Density of Mg2ZnO3 (C2/m) as a function of biaxial strain in the (001) plane

The aim is to set the biaxial strain in the (001) plane so that Mg2ZnO3 (C2/m) reaches a density of 4.946 g/cm³, to within 0.010 g/cm³. Calculations with PET-MAD-S 1.6+D3(BJ) in UPET 0.3.1 are used for this. Only a fixed set of settings is allowed: -3, -2, -1 and 0 %.

To begin, we take 0 %. This yields 4.817 g/cm³. The result so far is too low. Physics gives a guide here: stretching a crystal usually lowers its density. Following it, we choose -1 % and obtain 4.884 g/cm³. A straight line through the last two runs reaches the target at about -1.9 %. The nearest setting available is -2 %. It gives 4.950 g/cm³. The target is met, so the search finishes.